Search over share of O replaced by S for a set mean nearest-neighbour distance in WO3 (P4/nmm)

This brief seeks the share of O replaced by S that brings the mean nearest-neighbour distance of WO3 (P4/nmm) to 1.956 Å within 0.030 Å, using r2SCAN in the unnamed code. No settings other than 0, 16.7, 50, 83.3 and 100 % are available for calculation.

At 0 %, the first result is 1.817 Å. Because the opening run sat at an extreme of the range and fell short, the search can move in one direction only. 16.7 % is next and yields 1.870 Å. Drawing a straight line through the last two results gives about 44 %, so the next run is at 50 %, the nearest setting. It gives 2.005 Å. The search ends without a match. The target of 1.956 Å falls between the results for neighbouring settings 16.7 % and 50 %, yet both miss the tolerance. 50 % comes closest, with 2.005 Å, and linear interpolation puts the target near 38 %.